We now use GPAW and r2SCAN to find out at what share of Cl replaced by Se the maximum gap near the Fermi level of SrCl2 (fluorite) comes to 5.49 eV, allowing a tolerance of 0.30 eV. Each calculation has to use one of the settings listed here: 0, 6.25, 12.5 and 25 %.

We begin at 6.25 %, which gives 4.66 eV.

Since the result is too low and one point tells us nothing about the direction, we add a run at 12.5 %. This gives 4.24 eV.

That step took us away from the target, so the next run is at 0 %, on the other side. This gives 5.97 eV.

Neither 0 % nor 6.25 % gives a result within the tolerance, even though the target of 5.49 eV lies between them and they are adjacent settings. The closest result is 5.97 eV, from 0 %. If we join the two results with a straight line, the target is reached at about 2.3 %.